The target is a density of 6.435 g/cm³ for Al2AgSn2Sb (P-6m2), within 0.030 g/cm³. The setting to vary is pressure. Each run uses PBE in GPAW 26.7.0. The settings at which a calculation may be performed are restricted to 0, 1.5, 3 and 6 GPa.

The first run is at 3 GPa. It gives 6.588 g/cm³.

So far the result was too high. It is known that pressure raises the density. That pointed to 0 GPa as the next setting. The run gave 6.282 g/cm³.

A straight line through the last two runs reaches the target at about 1.5 GPa. The nearest available setting is 1.5 GPa. It gives 6.442 g/cm³.

This result is within the tolerance. In total the search used three runs.